This memo sets out a search for the biaxial strain in the (0001) plane giving Ti3SiC2 (P6_3/mmc) a mean nearest-neighbour distance of 2.203 Å within 0.002 Å, using CHGNet 0.3.0 calculations in the chgnet package. Calculations can only be run at the following settings: -3, -1.5, 0, +1.5 and +3 %.

The initial run was made at 0 % and gave 2.214 Å. The result stands too high, and stretching a crystal usually moves its atoms apart. On that basis -3 % is chosen next and gives 2.196 Å. A straight line through the last two runs suggests -1.8 %. The nearest setting that can be used is -1.5 %, giving 2.204 Å. The result is within tolerance of the target of 2.203 Å, and the search closes here.

The runs described above are listed below in the order in which they were carried out.

\begin{tabular}{lr}
\hline
strain (\%) & mean nearest-neighbour distance (Å) \\
\hline
0 & 2.214 \\
-3 & 2.196 \\
-1.5 & 2.204 \\
\hline
\end{tabular}